The question is which pressure gives Sc2BeP2S (P-6m2) a volume per atom of 20.5 Å³, within 0.1 Å³. It was answered by calculations with PBE in Quantum ESPRESSO. Calculations are available only at the following settings: 0, 1.5, 3 and 6 GPa.

A first calculation at 0 GPa yields 21.3 Å³. The value so far is too high. Since pressure lowers the volume per atom, the next setting to try is 1.5 GPa, which gives 20.9 Å³. A straight-line estimate through the last two runs lands at about 3.0 GPa. Since 3 GPa is the nearest available setting, that was run next, giving 20.4 Å³. That is close enough to the target of 20.5 Å³, and the search ends.